# Among crystals of space group P1, one crystal with the wanted band gap

The aim is to find, among 12 crystals of space group P1, one with a band gap of 2.967 eV within 0.100 eV. Candidates are calculated one at a time with PBE in GPAW 26.7.0.

The mean atomic mass is already known for each candidate and is listed below.

| candidate | mean atomic mass (u) |
|---|---|
| AlGaIn3Sb5 | 105.00 |
| Cs4Ga3BSe12 | 84.96 |
| Si2GePbN4O2 | 42.40 |
| Al5InWO12 | 32.92 |
| ZnBe10CdO12 | 19.16 |
| AlIn5AsP5 | 69.24 |
| Na3AgGe2S6 | 42.87 |
| Ga4Ag4TeSeS6 | 69.33 |
| ZrHfSi2N4O2 | 41.39 |
| ZrTi3O8 | 30.23 |
| TlAgTeS | 117.98 |
| Co2Ni2Si3Ge | 49.02 |

Within crystals of space group P1, earlier data show that crystals with a higher mean atomic mass mostly have a smaller band gap. This is used to direct the search.

1. The first candidate is ZnBe10CdO12, whose band gap comes out as 3.211 eV.
2. Since the result is too high, Al5InWO12 is chosen next for its higher mean atomic mass of 32.92 u. The result is 2.906 eV.

This crystal is the one sought, and the search ends here.